**Setting the density of Ag3Sn (Pmmn) by adjusting the biaxial strain in the (001) plane**

The density of Ag3Sn (Pmmn) should come to 9.827 g/cm³, within 0.020 g/cm³. Runs with r2SCAN in the unnamed code search for the biaxial strain in the (001) plane that gives it. The only available settings are -2, -1, 0, +1 and +2 %.

At 0 %, the first run gives 9.753 g/cm³.

Stretching a crystal usually lowers its density. With the current value too low, the next setting is -1 %, which yields 9.831 g/cm³. This meets the target of 9.827 g/cm³ within tolerance, and no further runs are needed.